Crystals that contain germanium: screening by bulk modulus

Goal: find, among 11 crystals that contain germanium, a crystal whose bulk modulus is 194 GPa within 6 GPa. Calculations use PET-OMAD-S in UPET 0.3.1, one candidate at a time. Earlier calculations already give the volume per atom of every candidate, listed below.

```
candidate           volume per atom (Å³)
HfSi3Ge2N8 (Pm)                     11.9
Ge5Pb3 (Pm)                         28.2
La2CdPtGe2 (P-6m2)                  23.5
GeSn4PbSe6 (C2/m)                   25.9
TaGe2Sn (P3m1)                      26.4
Hf2Si3GeN8 (Pm)                     12.5
CuGe2As3 (Cc)                       21.8
Ge5Sn (I-4m2)                       24.7
Si3Ge3N8 (R-3m)                      9.1
NbW3Si7Ge (I4mm)                    13.8
TiNbGe2 (Cmmm)                      16.1
```

Guiding the choice: in earlier results for crystals that contain germanium, those with a larger volume per atom mostly had a lower bulk modulus.

1. The search starts with Ge5Sn, whose bulk modulus comes out at 58 GPa.
2. With the value too low, Hf2Si3GeN8 comes next for its smaller volume per atom of 12.5 Å³, and it gives 190 GPa.

Found it. This crystal meets the tolerance after two runs.